The task was to find the thickness of a film with (110) faces that brought the electron affinity of NaCl (rock salt) to 2.119 eV, within 0.004 eV. Each run was a PBE calculation done in GPAW 26.7.0 with local orbitals. We restricted ourselves to 4, 8.1, 12.1 and 16.1 Å, because no calculations could be carried out at any other setting.

We began with a run at 4 Å, which gave 2.131 eV. We had started at one end of the range, and the result there was already too high. Because no setting lay further out on that side, the search could only continue in the other direction. The next run used 8.1 Å and returned 2.120 eV. The value lay within the tolerance, and the search was complete after two runs.